Selection among crystals that contain titanium by formation energy

Among 10 crystals that contain titanium, we seek one with a formation energy of -0.884 eV/atom within 0.090 eV/atom. The formation energy is calculated for one candidate at a time with PBE in CP2K 2026.2.

Previously calculated values of the mean nearest-neighbour distance are available for all candidates and are reported in the table that follows.

| candidate | structure | mean nearest-neighbour distance (Å) |
|---|---|---|
| CaTi2PbO6 | P4/mmm | 2.115 |
| TiTaNbSi3 | I4mm | 2.548 |
| TiCrCN | Pmmm | 2.093 |
| ZrTiSn2O8 | I-4 | 1.974 |
| TiGe2SnO8 | Cmmm | 1.956 |
| TiTa2C3 | Immm | 2.198 |
| Ti3W | R-3m | 2.778 |
| TiPdGe2 | Pmn2_1 | 2.612 |
| TiSi3Ge4 | P-43m | 2.461 |
| TiSeO | half-Heusler | 2.485 |

The choice of the next candidate is informed by earlier results for crystals that contain titanium, in which the formation energy tends to be higher where the mean nearest-neighbour distance is larger. The search starts with TiGe2SnO8, which gives -1.818 eV/atom. With the result too low, TiTa2C3 is selected for its larger mean nearest-neighbour distance (2.198 Å). Its calculated value is -0.832 eV/atom. This crystal is therefore the one sought, and the search ends after two runs.